**Which pressure gives ZrN (rock salt) the Grüneisen parameter we want?**

I want the Grüneisen parameter of ZrN (rock salt) to come to 1.736, within 0.006, and I search for the pressure that achieves this with PBEsol calculations in Quantum ESPRESSO. You can choose among 0, 2.5, 5 and 10 GPa, since these are the settings at which runs can be done.

Starting at 0 GPa, I obtain 1.802. My first run already used a setting at one end of the range, and its value came out too high. That leaves only settings on one side, so I try 5 GPa next. It gives 1.733. Close enough: the search finishes here, after two runs in total.